We look for the share of Ge replaced by Hf at which Ge3N4 (Fd-3m) has a lattice parameter a of 8.998 Å, within 0.040 Å, and run r2SCAN calculations in VASP to find it. We can run the calculations only at 0, 33.3, 66.7, 83.3 and 100 %.

Our first run uses 0 % and returns 8.224 Å. Our first run sits at an extreme setting, and its value comes out too low. Only settings on one side remain, so we try 33.3 % next, which gives 8.527 Å. The linear estimate from the last two runs points to about 85 %, so we run the nearest setting, 83.3 %, and get 8.918 Å. A straight line through the last two points meets the target at roughly 94 %. At 100 %, the nearest setting, we get 9.016 Å. The result falls within the tolerance, and we stop after four runs.